The question for LiGa2Pd (Heusler) is at which biaxial strain in the (001) plane its Fermi velocity reaches 10.37 ×10⁵ m/s, within 0.02 ×10⁵ m/s. We answer it with PBE calculations in FLEUR MaX-R8.1. The crystal structures had been relaxed beforehand with PBEsol. We can run the calculations at 0, +0.8, +1.6 and +2.4 % and at no other settings.

The first run, at 0 %, gives 10.49 ×10⁵ m/s. Too high at the very first setting, which was already at the edge of the range. So the search can only continue on one side, and +0.8 % is the next stop. It returns 10.36 ×10⁵ m/s. That result is within the tolerance, which wraps up the search after two runs.